Search over biaxial strain in its plane for a chosen mean nearest-neighbour distance of Mo2TeS3 (single layer)

At what biaxial strain in its plane does the mean nearest-neighbour distance of Mo2TeS3 (single layer) come to 2.452 Å within 0.002 Å? I determined this with r2SCAN calculations in VASP. The available runs cover -3, -1.5, 0, +1.5 and +3 % and nothing in between.

The first run, at +1.5 %, gives 2.463 Å. At this point the value was too high, and it is known that stretching a crystal usually moves its atoms apart. Following that, I tried 0 %, which gave 2.452 Å. This lies close enough to the target of 2.452 Å, and I stopped after two runs.